The effective hole mass of crystals of three elements and selection of a candidate with the target value

The aim was to find which of 13 crystals of three elements has an effective hole mass of 3.661 mₑ to within 0.040 mₑ. Candidates were calculated one after another with PySCF at the LDA level. The atomic positions and cell parameters had been optimized with PBEsol before these calculations were performed. For each candidate, the minimum direct gap obtained in earlier calculations is summarized in the table below.

```json
[
  {"candidate": "Al2InSb3", "structure": "P3m1", "minimum direct gap (eV)": 0.50},
  {"candidate": "TiNiSi", "structure": "half-Heusler", "minimum direct gap (eV)": 1.24},
  {"candidate": "LaTaO4", "structure": "P-4m2", "minimum direct gap (eV)": 2.78},
  {"candidate": "Ga2AsP", "structure": "P-4m2", "minimum direct gap (eV)": 0.87},
  {"candidate": "YAlN2", "structure": "P-4m2", "minimum direct gap (eV)": 2.10},
  {"candidate": "BaLiBi", "structure": "P6_3/mmc", "minimum direct gap (eV)": 0.67},
  {"candidate": "K3BrO", "structure": "Pm-3m", "minimum direct gap (eV)": 0.73},
  {"candidate": "GaAlP2", "structure": "P-4m2", "minimum direct gap (eV)": 1.58},
  {"candidate": "TlPbI3", "structure": "cubic perovskite", "minimum direct gap (eV)": 0.99},
  {"candidate": "Al5Sb4As", "structure": "I-4", "minimum direct gap (eV)": 1.51},
  {"candidate": "B3Sb2P", "structure": "P3m1", "minimum direct gap (eV)": 1.07},
  {"candidate": "B2SbP", "structure": "P-4m2", "minimum direct gap (eV)": 0.74},
  {"candidate": "Al5AsP4", "structure": "I-4", "minimum direct gap (eV)": 1.91}
]
```

Earlier results for crystals of three elements show that those with a larger minimum direct gap mostly have a larger effective hole mass. This trend was used to guide the choice of candidates. A value of 0.132 mₑ was obtained for the first candidate, Al2InSb3. This result is too low, so a crystal with a larger minimum direct gap was chosen next: LaTaO4, whose minimum direct gap is 2.78 eV. It gave 3.666 mₑ. Since this result lies within the tolerance, the search was concluded with this crystal.